Using PET-MAD-S 1.6 in UPET, I searched for the pressure at which ZnAg6Sn (Pmm2) has a density of 10.714 g/cm³, within 0.050 g/cm³. My runs can be set up at 0, 2.5, 5 and 10 GPa and nowhere else.

A first calculation at 5 GPa gives 10.303 g/cm³.
The current value is too low. From physics, pressure raises the density. The next setting is therefore 10 GPa, and there the value is 10.745 g/cm³.
This is within the tolerance, so I ended the search here.